Goal: an effective hole mass of 0.80 mₑ, within 0.03 mₑ, among 12 crystals of space group C2/m. The effective hole mass comes from PBE calculations in VASP, one candidate at a time. The band gap of each candidate is known from earlier calculations and is listed below.

| candidate | band gap (eV) |
|---|---|
| Li2ZrNiO4 | 1.259 |
| Lu4HfSe4O4 | 0.915 |
| Sc2Al2InN5 | 1.194 |
| Y2ScInN4 | 0.962 |
| K4AgAuBi2 | 0.800 |
| NaAg4Br5 | 1.085 |
| CaMg2AsN | 0.633 |
| Sr4NbBiO8 | 0.434 |
| ScGaInN3 | 1.734 |
| Li2AgH3 | 0.944 |
| YSc6GaN8 | 0.315 |
| Al2GaIn3N6 | 1.139 |

Earlier results for crystals of space group C2/m show that those with a larger band gap mostly have a larger effective hole mass. This guides the choice of the next candidate. I start with Li2ZrNiO4, which gives 1.40 mₑ. Above target. The next choice is CaMg2AsN, with a smaller band gap of 0.633 eV, giving 0.31 mₑ. The last two results, on a straight line, call for a band gap near 0.914 eV. Lu4HfSe4O4 comes closest with 0.915 eV and gives 0.44 mₑ. The result is below the target. I turn to a crystal with a larger band gap, Sc2Al2InN5 (1.194 eV), which gives 0.51 mₑ. Summary after four runs: the search found no crystal. With 0.80 mₑ as the target, the search rule and the results in hand place the wanted band gap between 1.194 eV and 1.259 eV, and no remaining candidate has a value there. The closest result was 0.51 mₑ, for Sc2Al2InN5.